# Selecting from crystals that contain tin a crystal of given elastic constant C33

There are 16 crystals that contain tin to choose from, and the aim is an elastic constant C33 of 293.89 GPa, within 9.00 GPa. Each candidate's elastic constant C33 is computed separately at the SevenNet-l3i5 level in SevenNet 0.13.0. From earlier work, the volume per atom is available for each of the candidates, and is collected in the following table.

| candidate | structure | volume per atom (Å³) |
|---|---|---|
| Zn5SnTe6 | P3m1 | 31.556 |
| Hf2SiSnO8 | I-4m2 | 12.192 |
| GeSnTeSe | R3m | 28.605 |
| CuAg2Sn3 | R-3c | 22.407 |
| Ni4SiSn | P-6m2 | 12.368 |
| Sn2TeS | P4/mmm | 28.821 |
| Ni3AuSn2 | P6/mmm | 17.239 |
| FePdSn2 | P6/mmm | 19.876 |
| ZrSnPb2O6 | P4/mmm | 14.457 |
| GeSnTe2 | P4/mmm | 30.212 |
| AgAuSn2 | P3m1 | 23.875 |
| Ba3HfSn2O9 | P4/mmm | 14.736 |
| Mg2SnPF3 | P4/mmm | 17.855 |
| TiSi2SnC2 | P3m1 | 15.327 |
| CuPd2Sn3 | R-3c | 20.305 |
| Si4SnC5 | I-4 | 11.474 |

Which candidate to try is decided with reference to crystals that contain tin, for which earlier work shows that a larger volume per atom is mostly accompanied by a lower elastic constant C33.

We begin with Ni3AuSn2, which gives 209.52 GPa. As the result falls short of the target, the next candidate should have a smaller volume per atom. Si4SnC5, with 11.474 Å³, yields 287.40 GPa. At 287.40 GPa, the result for Si4SnC5 meets the target, and the search is complete after two runs.